Looking for a target formation energy among crystals that contain boron

Take 11 crystals that contain boron. We're looking for a formation energy of 0.90 eV/atom, to within 0.04 eV/atom. We compute one candidate at a time, with PBE+D3(BJ) in Quantum ESPRESSO. Here's the mean atomic mass of each candidate. That part is known already.

```
candidate,structure,mean atomic mass (u)
AlGa2B3P6,Amm2,32.06
Al3B3Sb2N4,P3m1,34.41
AlGa2B3N6,Amm2,23.57
AlGa2B3As6,Amm2,54.03
InBPN,R3m,42.65
AlGaBN3,P6_3mc,24.92
AlB5Sb6,Amm2,67.63
GaB5Sb2N4,Amm2,35.28
Ga2InB3N6,P3m1,30.89
InBSbN,P-6m2,65.35
B4AsN3,Pmm2,20.02
```

Earlier results on crystals that contain boron tell us something. Mean atomic masses and formation energies mostly rise together there. A higher mean atomic mass points to a higher formation energy. That guides the search.

First candidate: Al3B3Sb2N4. Result: 0.08 eV/atom. Too low. So next we want a higher mean atomic mass. That's AlB5Sb6, at 67.63 u. It gives 0.90 eV/atom. Good. This is the crystal we wanted.